# Determination of the pressure at which SrTi2PbO6 (P4/mmm) attains a target density

It was to be determined at which pressure the density of SrTi2PbO6 (P4/mmm) comes to 6.897 g/cm³ within 0.020 g/cm³. Calculations were performed with the unnamed code at the r2SCAN level. Calculations can be performed only at the following settings: 0, 3, 6, 9 and 12 GPa.

The first run, at 9 GPa, gave 6.994 g/cm³. A value that is too high has been obtained up to this point. Since pressure raises the density, the setting 3 GPa is selected next, and the result is 6.803 g/cm³.

According to a straight line through the last two runs, the target lies at about 6.0 GPa. The closest setting available, 6 GPa, gave 6.901 g/cm³. This lies within the tolerance, and the search is ended.